For In3Ag2Au3Pd4 (P-3m1), runs with PBEsol in VASP 6.6.1 were used to locate the pressure that gives a change in volume per atom of -6.6 % ± 0.2 %. Calculations are available only at the following settings: 3, 6, 9 and 12 GPa.

The search begins at 9 GPa, where the result is -5.2 %. The value is higher than required. A second run, at 3 GPa, is needed to see which way it changes, and it gives -1.9 %. On a straight line through the last two results, the target lies at approximately 11.5 GPa. At 12 GPa, the closest available setting, the value is -6.6 %. This value lies within the tolerance of the target, and the search stops after three runs.